### A search over biaxial strain in the (111) plane for the wanted band gap of MgO (rock salt)

Take MgO (rock salt). We change its biaxial strain in the (111) plane until the band gap is 5.04 eV, within 0.02 eV. The calculations are PBEsol, done in Quantum ESPRESSO. Nothing between the listed points is computed. The available settings are -3.6, -2.4, -1.2 and 0 %.

First try: 0 %. That gives 4.63 eV.

At the extreme setting used first, the computed value is too low. The remaining settings lie on a single side, and -2.4 % is taken next. It gives 4.92 eV.

Use the last two points for a linear estimate. That gives about -3.4 %. The available setting nearest to it is -3.6 %, with 5.05 eV.

This meets the target 5.04 eV within the tolerance. No more runs are needed.